## Finding the biaxial strain in the (0001) plane at which CdZnS2 (P3m1) reaches a target volume per atom

Here the biaxial strain in the (0001) plane is varied until the volume per atom of CdZnS2 (P3m1) comes to 24.1 Å³, allowing 0.1 Å³ either way. Each run is a PBE calculation in CP2K 2026.2. Of all the settings one might want, only 0, +1.5, +3 and +4.5 % can actually be computed.

The first run, at 0 %, gives 23.2 Å³.

So far the result is too low, and because stretching a crystal usually gives it more volume, the search moves to +3 %. That run gives 24.1 Å³.

That falls within the tolerance around the target, which ends the search.